At which biaxial strain in the (001) plane does the minimum direct gap of KF (rock salt) come to 6.685 eV, within 0.010 eV? I settle this with rSCAN calculations in GPAW. I took the crystal structures from a previous relaxation with PBEsol. The protocol allows runs at -1, 0, +1 and +2 % and at no other settings.

The first run, at 0 %, gives 6.885 eV. With the value above the target and only one run done, I probe at +2 %. The result is 6.686 eV. With this the target is met, and I close the search after two runs.